## Search among crystals that contain titanium for a target mean nearest-neighbour distance

Goal: find among 15 crystals that contain titanium a crystal whose mean nearest-neighbour distance is 1.8665 Å, within 0.0300 Å. Each candidate was calculated separately with MACE-MPA-0 in MACE 0.3.16. The candidates and their already known mean atomic masses were as follows.

\begin{tabular}{lrr}
\hline
candidate & structure & mean atomic mass (u) \\
\hline
TiO2 & C2/m & 27 \\
TiCo4Mo & R-3m & 63 \\
Sr2HfTiO6 & Fm-3m & 50 \\
Ti2Pt2SiGe & R3m & 98 \\
MgTiIn2O6 & P4/mmm & 40 \\
Hf2TiSiO8 & I-4m2 & 47 \\
HfTi3Se8 & C2/m & 79 \\
TiAlNiCu & P4mm & 49 \\
TiTa & R-3m & 114 \\
TiNbO4 & Cmmm & 34 \\
TiSnO4 & Pmn2\_1 & 38 \\
HfTiNb2C4 & C2/m & 58 \\
Hf3TiN4 & Pm-3m & 80 \\
Zr3TiO8 & Pmm2 & 37 \\
TiTaGe2 & R-3m & 94 \\
\hline
\end{tabular}

Among crystals that contain titanium, a higher mean atomic mass had mostly gone with a larger mean nearest-neighbour distance in earlier results, and we chose candidates accordingly.

A first calculation for TiNbO4 gave 2.0078 Å. The value was above the target. We moved to a lower mean atomic mass and took TiO2 (27 u), which gave 1.8682 Å. So this was the crystal in question, found after two runs.